The question here is at which biaxial strain in the (001) plane the volume per atom of NbTeF2 (P4/mmm) comes to 22.9 Å³, to within 0.1 Å³. Calculations with r2SCAN in VASP 6.6.1 are used to find it. Keep in mind that runs are possible at 0, +1.2, +2.4 and +3.6 % and at no other settings.

We start with +2.4 % and obtain 23.4 Å³. We know that stretching a crystal usually gives it more volume. With the current value too high, this points to 0 % as the next setting, and the run there gives 22.4 Å³. By a linear estimate through the last two runs, the target lies near +1.2 %. The run at +1.2 %, the nearest available setting, gives 22.9 Å³. With this, the target of 22.9 Å³ is met within the tolerance, and we stop.